Calculations at the SevenNet-0 level with SevenNet were used to find the biaxial strain in the (111) plane for which the mean nearest-neighbour distance of Zr4Co7Ge6 (Im-3m) equals 2.525 Å to within 0.001 Å. Runs can be performed only at the settings 0, +1.2, +2.4 and +3.6 %, and no intermediate values are accessible.

The first calculation, performed at +2.4 %, yielded 2.521 Å. As the result fell short of the target and one run does not indicate the direction, a second calculation was performed at 0 %, yielding 2.528 Å. A straight line through the last two runs reaches the target at about +1.0 %. The nearest available setting, +1.2 %, gave 2.525 Å. This result agrees with the target within the tolerance, so that no further runs were required.

The following table collects every run described in this section, in the sequence in which it was carried out.

```
strain (%)  mean nearest-neighbour distance (Å)
2.4                                       2.521
0                                         2.528
1.2                                       2.525
```